Which of 9 films with (001) faces that contain hydrogen has an electron affinity of 1.833 eV, within 0.050 eV? To find out, I calculated the electron affinity of the candidates one at a time with PBE in VASP. As a starting point, here are the band gaps of the candidates from earlier calculations.

```
candidate	crystal structure	film	band gap (eV)
Na3HF2(001)	C2/m	6.3 Å	4.0
LiH(001)	rock salt	4.0 Å	2.3
RbBH4(001)	–	10 Å, H at the surface	5.6
Li2HIO(001)	Pnma	9.9 Å	3.7
Rb3B3H8F4(001)	–	10 Å, F at the surface	5.3
MgH2(001)	rutile	6.0 Å	3.6
CaMgH4(001)	P2_1/m	12.0 Å	2.8
Rb5H4Cl(001)	I4/mmm	6.2 Å	2.8
Rb3B3H8Cl4(001)	–	10 Å, Cl at the surface	1.3
```

To choose the next candidate, I relied on earlier results for films with (001) faces that contain hydrogen: those with a larger band gap mostly show a smaller electron affinity. For Rb5H4Cl(001), the first candidate, the result was 0.842 eV. As the value was too low, I moved to Rb3B3H8Cl4(001), whose band gap of 1.3 eV is smaller. It gave 2.487 eV. A linear estimate from the last two results gives a band gap of about 1.9 eV. The closest remaining candidate is LiH(001), with 2.3 eV, which gave 1.822 eV. At 1.822 eV, LiH(001) meets the target of 1.833 eV, and no further runs were needed after three runs.